Which pressure brings the density of Sr2ZrTiO6 (P4/mmm) to 5.246 g/cm³, within 0.009 g/cm³, was established by successive PBEsol calculations with the unnamed plane-wave code. Only the settings 0, 2, 4 and 6 GPa can be examined, as the runs are restricted to these values.

At 2 GPa, the initial run yields 5.305 g/cm³.

Because pressure raises the density, a result that is too high points to the side of the range where 0 GPa lies, and the run at that setting gave 5.245 g/cm³. This lies within the tolerance, and the search ended there.